# Finding the right strain along [001] under uniaxial stress for a target density of ZrSnPb2O6 (P4mm)

For ZrSnPb2O6 (P4mm), which strain along [001] under uniaxial stress brings the density to 8.62 g/cm³, give or take 0.01 g/cm³? We find out by running PET-OMAD-S in UPET. Only the settings -3.6, -2.4, -1.2 and 0 % can actually be computed here.

Starting at 0 %, we obtain 8.52 g/cm³.

We are too low at the moment. Recall that stretching a crystal usually lowers its density. Following that, we try -1.2 % next, which gives 8.57 g/cm³.

A linear estimate from the last two points puts the target near -2.4 %, so we run at -2.4 %, the closest setting, and get 8.62 g/cm³.

That meets the target, so we stop after three runs.

The table below lists all the runs described above, in the order they were made.

| strain (%) | density (g/cm³) |
|---|---|
| 0 | 8.52 |
| -1.2 | 8.57 |
| -2.4 | 8.62 |